Target for this series: a volume per atom of 9.181 Å³ for Si2GeSnO8 (P2/m), within 0.030 Å³, by adjusting the biaxial strain in the (001) plane. Calculations are done with rigid-ion Morse in LAMMPS. Only the settings -2.4, -1.2, 0, +1.2 and +2.4 % were available for the calculations.

Starting at 0 %, the calculation yielded 9.450 Å³. Given that stretching a crystal usually gives it more volume, a value that is too high indicates on which side the next setting should lie. Accordingly, −2.4 % was chosen and gave 9.200 Å³. This result falls within the accepted tolerance around the target of 9.181 Å³. No further setting was tested.